The mean nearest-neighbour distance of HfC (rock salt) as a function of thickness of a film with (001) faces

Calculations with PBE in VASP 6.6.1 are used to find the thickness of a film with (001) faces at which the mean nearest-neighbour distance of HfC (rock salt) comes to 2.2782 Å, to within 0.0020 Å. Calculations are available only at 4.7, 9.3, 14 and 18.6 Å.

The search begins at 9.3 Å, where the result is 2.2728 Å. This is below the target. As a single run does not show which direction to take, a second run is made at 14 Å. It gives 2.2770 Å. This satisfies the tolerance. The search therefore ends, having required two runs in total.